## Search over pressure for a target band gap in Sr2ZrTiO6 (Pmm2)

For Sr2ZrTiO6 (Pmm2), we look for the pressure that gives a band gap of 2.856 eV within 0.009 eV, using r2SCAN calculations in GPAW. The setup permits runs at 0, 2, 4, 6 and 8 GPa. No intermediate or further settings enter the calculation.

We start at 2 GPa and obtain 2.831 eV. This is too low, and one run does not show which way to go, so we make a second run at 4 GPa. It gives 2.799 eV. Drawing a straight line through the last two results, we expect the target at about 0.4 GPa. The run at 0 GPa, the nearest setting, yields 2.878 eV. The target of 2.856 eV lies between the results for the neighbouring settings 0 GPa and 2 GPa, but neither result falls within the tolerance. The closest is 0 GPa with 2.878 eV. A straight line between the two results reaches the target at about 0.9 GPa.